The question is at which biaxial strain in the (100) plane the in-plane stress of Ge3Sn (P-4m2) reaches -1.2 GPa, to within 0.2 GPa. Calculations with MACE at the MACE-MPA-0 level are used to answer it. Calculations are, however, available only at -2, -1, +1 and +2 %, so the answer must be drawn from these settings alone.

Starting at -2 %, one obtains -2.2 GPa. It is known that more stretching needs more tensile stress. As the result obtained so far is too low, the search moves accordingly to +1 %, where the value is 1.0 GPa. Drawing a straight line through the two most recent results, one expects the target at roughly -1.1 %. At -1 %, the nearest available setting, the value is -1.1 GPa. This falls within the tolerance, and the search concludes after three runs.